## Finding the shear strain between [001] and [110] that gives NiSi2 (fluorite) a chosen mean nearest-neighbour distance

At which shear strain between [001] and [110] does the mean nearest-neighbour distance of NiSi2 (fluorite) reach 2.348 Å, within 0.001 Å? Calculations with PBE in VASP answer this. The search is limited to the settings 0, +0.75, +1.5 and +2.25 %, since runs are possible there and nowhere else.

The first setting is 0 %, and it gives 2.357 Å.

The first run used a setting at one end of the range, and its result was too high. Only settings on one side of it remain. The next run uses +1.5 % and gives 2.348 Å.

This is within the tolerance, and the search ends after two runs.